## Search for the thickness of a film with (11-20) faces that yields a target ionisation energy in Al2O3 (R3m)

A target ionisation energy of 6.65 eV for Al2O3 (R3m), within 0.02 eV, is approached by varying the thickness of a film with (11-20) faces, with each run computed using r2SCAN in VASP. Only the settings 4.5, 6, 7.5 and 9.1 Å were accessible to the calculations.

At 6 Å, a value of 6.92 eV is obtained. This exceeds the target, and with only one run available the direction of change is unknown. A run at 7.5 Å gives 6.95 eV.

As the value moved away from the target, the search is turned around, and the next run at 4.5 Å yields 6.65 eV. The result falls within the tolerance, and the search was terminated at this point.

The following table gives all runs described above, in the sequence in which they were carried out.

```
thickness (Å)  ionisation energy (eV)
6                                6.92
7.5                              6.95
4.5                              6.65
```